This section searches 10 crystals of two elements for a crystal with a longitudinal speed of sound of 4.202 km/s, to within 0.100 km/s. Each candidate in turn is calculated in VASP 6.6.1 with r2SCAN. The table that follows lists the mean nearest-neighbour distance of each candidate, taken from earlier calculations.

| candidate | structure | mean nearest-neighbour distance (Å) |
|---|---|---|
| YIn3 | Cu3Au type | 3.2648 |
| BaPb2 | CdI2 type | 3.2486 |
| LaH2 | fluorite | 2.4513 |
| IrSi | P2_13 | 2.4687 |
| ScF3 | ReO3 type | 2.0208 |
| Fe3Ge | Cu3Au type | 2.5920 |
| TaSi | Cmmm | 2.5846 |
| SiGe | Cm | 2.3812 |
| Au3Rh | Cu3Au type | 2.8623 |
| RuBi2 | Pnnm | 2.7323 |

Earlier results for crystals of two elements show that those with a larger mean nearest-neighbour distance mostly have a lower longitudinal speed of sound. This trend guides the choice of candidates.

We begin with Fe3Ge, which gives 5.648 km/s.

The result lies above the target. The next candidate therefore has a larger mean nearest-neighbour distance, namely Au3Rh at 2.8623 Å, and gives 3.443 km/s.

A straight line through the last two results puts the target at a mean nearest-neighbour distance of about 2.7693 Å. Of the crystals left, RuBi2 comes nearest, at 2.7323 Å, and gives 3.972 km/s.

No further candidate remains whose mean nearest-neighbour distance lies between 2.5920 Å and 2.7323 Å, the range in which the results so far and the rule of the search locate a crystal with 4.202 km/s. The best approach to it was made by RuBi2, at 3.972 km/s, and the search is concluded.